**The Young's modulus of crystals of three elements and a search for a chosen value**

Suppose we want a crystal with a Young's modulus of 67.33 GPa, give or take 10.00 GPa, among 14 crystals of three elements. We calculate the Young's modulus of the candidates one by one with PET-MAD-S 1.6, using UPET 0.3.1.

Earlier calculations already give the volume per atom of each candidate, as listed in the following table.

```
candidate,volume per atom (Å³)
NbWC (R3m),13.18
Cd4HgTe5 (R3m),35.27
YFe2Si2 (I4/mmm),14.74
Mg2AuN (R3m),14.28
CuAgCl2 (P4/mmm),19.11
Hg2SeS (P6_3mc),27.94
LuAl3C3 (P6_3/mmc),12.07
Ta4CN (P312),13.55
Mg10Al3Tl (Cm),21.56
CaBe2N2 (P-3m1),9.12
Ta4As3P (C2),16.90
Ti3NbN4 (P4/mmm),9.87
CuAg3Br4 (P-43m),28.23
AlMo6Ge (Pm-3),15.13
```

Among crystals of three elements, earlier results show that the Young's modulus is mostly lower when the volume per atom is larger. This guided which candidate we tried.

We begin the search with Mg2AuN and obtain a Young's modulus of 116.98 GPa. That lies above the target, so we move to Ta4As3P, which has a larger volume per atom of 16.90 Å³. The calculation gives 243.75 GPa. The result for Ta4As3P moved away from the target, against the rule of thumb. So the volume per atom is not all that counts, and we continue the search. We need to bring the value down, so the next crystal should have a larger volume per atom. We pick Hg2SeS (27.94 Å³) and get 37.02 GPa. This is too low, so we next take a crystal with a smaller volume per atom: Mg10Al3Tl, whose volume per atom is 21.56 Å³. It gives 61.05 GPa. This crystal fulfils the target of 67.33 GPa. It is the one we were looking for, found after four runs.